## Target linear thermal expansion coefficient at 300 K: a search among crystals of space group I4/mmm

Among 11 crystals of space group I4/mmm, we look for one whose linear thermal expansion coefficient at 300 K lies within 1 ×10⁻⁶/K of 17 ×10⁻⁶/K. The calculations use UPET at the PET-OMAD-S level, one candidate at a time.

The candidates and their bulk modulus, as found in earlier calculations, are as follows.

| candidate | bulk modulus (GPa) |
|---|---|
| Zr2TiN3 | 238.03 |
| CaPd2Ge2 | 91.95 |
| CaRu2As2 | 103.30 |
| V2Sn | 150.57 |
| YNi2B2C | 190.73 |
| Sc2AlN3 | 207.96 |
| YC2 | 120.67 |
| Sc2GaN3 | 204.19 |
| ZrHf2C3 | 223.45 |
| CaNi2As2 | 92.54 |
| Sc2InN3 | 190.82 |

The search draws on a trend seen in earlier results for crystals of space group I4/mmm, where a higher bulk modulus mostly comes with a smaller linear thermal expansion coefficient at 300 K.

The search starts with Sc2GaN3. Its linear thermal expansion coefficient at 300 K comes out at 11 ×10⁻⁶/K.

The last result is short of the target, so the search moves to YC2, which has a lower bulk modulus (120.67 GPa). It returns 10 ×10⁻⁶/K.

Unexpectedly, YC2 moves the result away from the target, indicating that more than the bulk modulus is at work. Further candidates are therefore calculated. As the value falls short of the target, a crystal with a lower bulk modulus is chosen next. This is CaPd2Ge2, at 91.95 GPa, and the result is 17 ×10⁻⁶/K.

This crystal meets the target of 17 ×10⁻⁶/K, which concludes the search after three runs.